For 9 crystals that contain silver, a band gap of 2.072 eV is sought, within 0.060 eV. One candidate at a time is calculated, using HSE06@PBE in GPAW. A separate method, r2SCAN, was used earlier to relax the structures.

The mean atomic mass is already known for each candidate. It is listed below.

```
candidate  structure  mean atomic mass (u)
Ag6AsPO6          R3                 60.65
NaAgS         I4/mmm                 54.31
Ag2CO3        P2_1/m                 45.96
Rb2AgBiF6      Fm-3m                 60.18
K2AgSbI6       Fm-3m                106.92
AlAgO2        Pna2_1                 41.71
InAgS2         I-42d                 71.70
SrAg2O2     I4_1/amd                 67.07
Cd2AgCCl        Imma                 76.03
```

For crystals that contain silver, earlier results indicate that a higher mean atomic mass mostly goes with a smaller band gap. The candidates are chosen with this in mind.

The search begins with Rb2AgBiF6. It gives 4.032 eV. The result is too high. A higher mean atomic mass is therefore sought. K2AgSbI6 is chosen (106.92 u), and it gives 0.896 eV. The value is too low. The next candidate, Cd2AgCCl, has a lower mean atomic mass (76.03 u). For it, 2.052 eV is obtained. With this crystal, the search is complete after three runs.